Protocol: finding a chosen electron affinity within a set of films that contain aluminium

The electron affinity is to be calculated with LDA in Quantum ESPRESSO, one crystal at a time, until one of 12 films that contain aluminium is found with a value of 2.296 eV, within 0.090 eV. The structures used here had been relaxed beforehand with a different method, PBEsol. The table below summarises the band gap for each candidate, taken from earlier calculations.

| candidate | crystal structure | film | band gap (eV) |
|---|---|---|---|
| AlGa2As3(11-20) | – | 8 Å, As at the surface | 0.97 |
| Al4GaP5(11-20) | R3m | 7.7 Å | 1.23 |
| Al2Ga4Sb3As3(11-20) | – | 8 Å, Sb at the surface | 0.43 |
| ScAlN2(110) | P4/mmm | 8.6 Å | 1.27 |
| ScAlMgO4(11-20) | R3m | 8.1 Å | 3.64 |
| AlInSi2O7(001) | – | 9 Å, In at the surface | 2.07 |
| AlAgSe2(110) | I-42d | 10.4 Å | 1.58 |
| Al2O3(0001) | R-3c | 10.8 Å | 4.81 |
| Al5As3P2(100) | I-4m2 | 5.9 Å | 0.24 |
| InAlSb2(11-20) | R3m | 4.5 Å | 1.16 |
| AlInSbP(11-20) | R3m | 8.4 Å | 0.86 |
| AlBAsN(010) | Cm | 5.3 Å | 1.28 |

Among films that contain aluminium, a larger band gap has mostly gone together with a smaller electron affinity in earlier results. The search uses this as a guide.

AlAgSe2(110) is calculated first, and its electron affinity is 4.412 eV. Since the value is too high, the next crystal should have a larger band gap. The choice is ScAlMgO4(11-20), at 3.64 eV, and it yields 2.356 eV. That is within the tolerance, so this is the crystal the search was meant to find.